The question was at which pressure InAs (zinc blende) would have a density of 5.735 g/cm³, to within 0.020 g/cm³. Calculations with PET-MAD-S 1.6 in UPET 0.3.1 were used to answer it. We were able to run the calculations at 0, 1, 2, 3 and 4 GPa and at no other settings.

At 0 GPa, the first calculation gave 5.545 g/cm³.

At this point the value was too low. From physics, pressure raises the density. Following this, 1 GPa was run next and gave 5.642 g/cm³.

A linear estimate based on the last two runs gave about 2.0 GPa. The run at the nearest available setting, 2 GPa, gave 5.734 g/cm³.

This result was close enough to the target of 5.735 g/cm³, and the search was stopped after three runs.